Minimum direct gap across a set of sheets that contain tin

We search 12 sheets that contain tin for a minimum direct gap of 1.286 eV, within 0.030 eV, calculating one candidate at a time with PBE+D3(BJ) in GPAW.

The mean nearest-neighbour distance of each candidate, known from earlier calculations, is listed below.

| candidate | form | mean nearest-neighbour distance (Å) |
|---|---|---|
| TiSn4S10 | 2 layers | 2.527 |
| TiSn2S6 | 2 layers | 2.499 |
| SnSb2Te2Se2 | single layer | 2.923 |
| SiSn3S8 | 2 layers | 2.442 |
| HfSn2Se5S | single layer | 2.663 |
| GeSn3Se4S4 | 2 layers | 2.562 |
| Pt3SnS8 | 2 layers | 2.412 |
| SnPbI6 | 2 layers | 2.944 |
| PtSnSeS3 | 2 layers | 2.448 |
| CdSnS2 | 2 layers | 2.545 |
| ZrHfSnSe6 | single layer | 2.657 |
| SnPb3O4 | 2 layers | 2.205 |

For sheets that contain tin, earlier results indicate that the minimum direct gap is mostly smaller where the mean nearest-neighbour distance is larger. The choice of candidates follows this.

For the first candidate, PtSnSeS3, the minimum direct gap comes out as 1.108 eV.

This is too low, so a crystal with a smaller mean nearest-neighbour distance is next: Pt3SnS8, with a mean nearest-neighbour distance of 2.412 Å. It gives 1.183 eV.

Below the target, the search moves to a smaller mean nearest-neighbour distance and takes SnPb3O4 (2.205 Å). This gives 1.711 eV.

The search produced no match. Its rule and the results obtained narrow the required mean nearest-neighbour distance to between 2.205 Å and 2.412 Å, and no candidate still untested lies in that range. Of the crystals computed, Pt3SnS8 gave the closest value, 1.183 eV.